To find the biaxial strain in the (001) plane at which ZrTiN2 (P4/mmm) had a density of 6.476 g/cm³, within 0.010 g/cm³, a series of PBE calculations was run in Quantum ESPRESSO 7.5. Only the settings -2.4, -1.6, -0.8 and 0 % were available for the runs.

The first run, at 0 %, gave 6.306 g/cm³. The value so far was too low. Since stretching a crystal usually lowers its density, the next run used -1.6 %, which gave 6.472 g/cm³. This met the target within the tolerance, which concluded the search.